Finding a crystal with the wanted band gap among crystals that contain zirconium

I was looking for one among 16 crystals that contain zirconium with a band gap of 4.2 eV, to within 0.2 eV. Each candidate was calculated in turn in VASP using PBE. For each candidate, the mean nearest-neighbour distance from earlier calculations is shown in the table.

```
candidate,mean nearest-neighbour distance (Å)
ZrHfTiPb3O9 (Cm),2.0830
ZrHf2Pb3O9 (P4/mmm),2.2500
ZrNbSiC (R3m),2.3615
ZrAl2PbO6 (I-42m),2.0128
ZrGeO4 (P4/mmm),2.1494
BaSr3Zr4O12 (Pm),2.2083
ZrSnH4 (R-3m),2.0951
ZrHf3O8 (C222),2.0678
ZrTiS4 (P2_1/m),2.4920
ZrSiGe2O8 (C2),1.7224
Zr5SiN6 (C2/m),2.1336
ZrAl (CsCl type),2.9334
ZrGa (WC type),2.9856
Lu2Zr2O7 (Fd-3m),2.1322
ZrRuN2 (P-3m1),2.2142
ZrHfSiGeS8 (I-4),2.2890
```

I relied on a trend seen in earlier results for crystals that contain zirconium: a larger mean nearest-neighbour distance mostly came with a smaller band gap. First I calculated ZrAl2PbO6. Its band gap was 2.1 eV. Since the value was too low, I went for ZrSiGe2O8, with a smaller mean nearest-neighbour distance of 1.7224 Å. It came out at 4.3 eV. With this crystal inside the tolerance, the search was complete after two runs.